## Setting the lattice parameter b of Cs2HgS2 (Pbam) through the share of S replaced by Te

Using PET-MAD-S 1.6 in UPET 0.3.1, I looked for the share of S replaced by Te that brings the lattice parameter b of Cs2HgS2 (Pbam) to 10.60 Å, to within 0.04 Å. Keep in mind that we can run it at 0, 25, 50, 75 and 100 %, and at no other setting.

At 75 %, the first calculation gave 10.80 Å. This is above the target, but a single run doesn't show which way to move. A second run at 50 % gave 10.58 Å. That meets the target within the tolerance, so there was no need to go further. In all, the search used two runs. An interpolation between the runs suggests that exactly 10.60 Å would be reached near 52.3 %.